# Crystals that contain gallium screened for maximum zone-centre phonon frequency without LO shift

Which of 14 crystals that contain gallium has a maximum zone-centre phonon frequency without LO shift of 293 cm⁻¹ within 20 cm⁻¹? Candidates are calculated one after the other with MACE-MPA-0 in MACE. Values of volume per atom for each candidate, from earlier calculations, are listed below.

```
candidate,structure,volume per atom (Å³)
Al3Ga3As4N2,P3m1,18.95
Sc3GaCu4O8,P-3m1,12.76
GaIr3,Cu3Au type,14.62
GdGa3O6,C2/m,12.85
Al2GaInO6,P-6m2,11.22
Sc3AlGaN5,R3m,10.52
La2AlGaS6,P4/mmm,20.78
Al5GaAs3N3,P3m1,16.03
AlGaInN3,Cm,12.59
GaB6As,C2,10.78
CaAlGaTe4,I222,32.62
Zn4Al7Ga,R3m,17.76
Al2Ga3Bi2P3,R3m,25.49
AlGa3O6,Cm,10.54
```

Earlier results show that maximum zone-centre phonon frequencies without LO shift of crystals that contain gallium mostly fall as their volumes per atom rise. The choice of candidates follows this.

The search starts with AlGa3O6, which gives 729 cm⁻¹.

Since the value is above the target, La2AlGaS6 is chosen next for its larger volume per atom of 20.78 Å³. It yields 389 cm⁻¹.

From a straight line through the two most recent results, the target lies at a volume per atom of about 23.67 Å³. The next run is therefore Al2Ga3Bi2P3 (volume per atom 25.49 Å³), giving 417 cm⁻¹.

For Al2Ga3Bi2P3, the value shifted in the wrong direction. The volume per atom therefore does not determine the result alone, and further candidates are needed. Since the value is above the target, CaAlGaTe4 is chosen next for its larger volume per atom of 32.62 Å³. It yields 294 cm⁻¹.

With this result the target of 293 cm⁻¹ is met. This is the crystal sought.